### Search over share of Fe replaced by Ni for a chosen maximum atomic spin moment of Fe (bcc)

Goal: find the share of Fe replaced by Ni that brings the maximum atomic spin moment of Fe (bcc) to 2.442 μB, give or take 0.020 μB. Method: PBE, code: VASP 6.6.1. Runs are possible only at 0, 3.12, 6.25 and 12.5 %.

Our first setting is 12.5 %. It gives 2.574 μB.

With the first run at an end of the range and its value too high, there is just one side left to search. Next in line is 3.12 %, giving 2.351 μB.

Drawing a straight line through the last two points puts the target near 6.9 %. So we go to 6.25 %, which gives 2.442 μB.

This is close enough to the target of 2.442 μB, and the search stops after three runs.